At which share of Ga replaced by Al does BeGa2O4 (P2_1/m) attain a volume per atom of 10.62 Å³ within 0.05 Å³? I address this question with MACE-MPA-0 in MACE. For this question I was limited to 0, 25, 50, 75 and 100 %.

At 50 %, the first calculation yields 11.12 Å³. The value lies above the target. With only one point I cannot tell the direction, so I try 75 % next and obtain 10.88 Å³. Moving on in the same direction to 100 %, since the last step fell short, I find 10.64 Å³. This is close enough to 10.62 Å³ to meet the tolerance, and I stopped there.